### Dependence of the density of states near the Fermi level of Ti (fcc) on the pressure

The question here is which pressure gives Ti (fcc) a density of states near the Fermi level of 1.66 states/eV per atom, within 0.01 states/eV per atom. It is answered by a series of PBE calculations in VASP. Calculations are available only at the settings 0, 4, 8 and 12 GPa.

The search begins at 0 GPa, where the result is 1.73 states/eV per atom.

First run: extreme setting, value too high. Only the settings on one side remain, so 4 GPa comes next. Result: 1.66 states/eV per atom.

This is close enough to the target of 1.66 states/eV per atom, and the search stops.